Using rigid-ion Morse in LAMMPS, we look for the pressure at which the density of Mg4Zn3O7 (R-3m) equals 5.22 g/cm³ to within 0.01 g/cm³. The choice is limited to 0, 2, 4 and 8 GPa. Runs at other settings are not possible.

The search begins at 0 GPa, with a result of 5.16 g/cm³. The result so far is too low, and pressure raises the density. On that basis the search continues with 4 GPa, which returns 5.27 g/cm³. Following a straight line through the last two runs leads to roughly 2.2 GPa. The closest available setting, 2 GPa, yields 5.22 g/cm³. With this result inside the tolerance, the search is complete. It took three runs in total.